For AlGa3As2P2 (Pm), which biaxial strain in the (001) plane brings the mean nearest-neighbour distance to 2.4151 Å, within 0.0010 Å? Each trial is a GFN1-xTB calculation in tblite. The available settings are -1.6, -0.8, 0, +0.8 and +1.6 %. There are no runs at any other setting.

At +1.6 %, the result is 2.4274 Å. Current value: too high. The physics says that stretching a crystal usually moves its atoms apart, so the next setting is +0.8 %, and it yields 2.4223 Å.

Draw a straight line through the last two points: it hits the target near −0.33 %. We take 0 %, the closest setting, and get 2.4176 Å. A linear estimate from the last two runs gives about −0.43 %. The closest available setting is −0.8 %, and it gives 2.4109 Å. The results for −0.8 % and 0 %, two neighbouring settings, lie on either side of 2.4151 Å. Neither is within the tolerance. Closest is 0 %, at 2.4176 Å. Joining the two results with a straight line, the target is reached at about −0.30 %.